Finding the right biaxial strain in the (001) plane for a chosen in-plane stress in Si4GeSnC4 (Imm2)

We set out to find which biaxial strain in the (001) plane gives Si4GeSnC4 (Imm2) an in-plane stress of 3.259 GPa, within 0.700 GPa, by calculating with PET-OMat-S in UPET. Only certain settings are open to the calculations here, namely -3, -1.5, +1.5 and +3 %.

A first calculation at -1.5 % comes out at -3.606 GPa. So far the value is too low. Since more stretching needs more tensile stress, the next setting to try is +3 %, which gives 6.530 GPa. Drawing a straight line through the two most recent results puts the target near +1.5 %. We run at +1.5 %, the closest setting on offer, and get 3.275 GPa. Close enough to the target of 3.259 GPa, that result ends the search.